# Picking out one of the crystals that contain mercury by its effective electron mass

Let's find which of 14 crystals that contain mercury reaches an effective electron mass of 0.066 mₑ, within 0.010 mₑ. The effective electron mass of each candidate comes from PBE+D3(BJ) in CP2K, one at a time.

Each candidate's band gap is already known from earlier calculations, and the table shows them.

```
candidate,structure,band gap (eV)
CdHgCl4,P-4m2,1.840
CdHgPCl,Pmm2,1.009
HgSO4,F-43m,1.263
CaHgCl4,P-4m2,1.385
ZnHgS2,P6_3mc,0.386
ZnHgCl4,P-4m2,2.200
HgPbSe2,P3m1,0.499
Ag2HgGeS4,I-4,0.440
ZnHgI4,P-4m2,1.499
ZnCd2HgS4,P3m1,0.643
Lu4MgHgS8,F-43m,0.821
HgPbTeSe,R3m,0.371
Cd3HgSe2S2,Pmm2,0.306
MgHgS2,P-4m2,1.085
```

Earlier results for crystals that contain mercury show that those with a larger band gap mostly have a larger effective electron mass. That gives us a way to choose the next candidate.

Let's begin with CaHgCl4. Its effective electron mass is 0.361 mₑ. Since that's too high, we look for a smaller band gap. For Cd3HgSe2S2 the band gap is 0.306 eV, and the result is 0.043 mₑ. The linear estimate says a band gap of about 0.384 eV. The best match left is ZnHgS2, with 0.386 eV, and it comes out at 0.066 mₑ. This result falls within the tolerance, which makes this crystal the one being looked for.